The aim of this search is to find the biaxial strain in the (11-20) plane at which the mean nearest-neighbour distance of Ni (hcp) reaches 2.4365 Å, within 0.0020 Å. Each run is a PBEsol calculation in VASP. Only the settings -2.4, -1.6, -0.8 and 0 % can be computed.

A first run is made at 0 %. It gives 2.4462 Å.

The current result is too high. Since stretching a crystal usually moves its atoms apart, the next setting is chosen on the side that corrects this, which is -1.6 %. It gives 2.4246 Å.

The last two results define a straight line that reaches the target at about -0.72 %. Since the closest setting available is -0.8 %, the next run uses it and gives 2.4362 Å.

This value matches 2.4365 Å within the tolerance, which ends the search.